Using PBEsol in VASP, runs at several settings of the share of Rh replaced by In are made until the lattice parameter a of CuRhO2 (R-3m) lies within 0.020 Å of 5.599 Å. Calculations are available only at 0, 33.3, 66.7 and 100 %.

At 0 %, the first run yields 5.319 Å. The first run sat at the limit of the available settings and fell short of the target. The next run, with 66.7 %, gives 5.605 Å. The result lies within the tolerance, so the search stops here.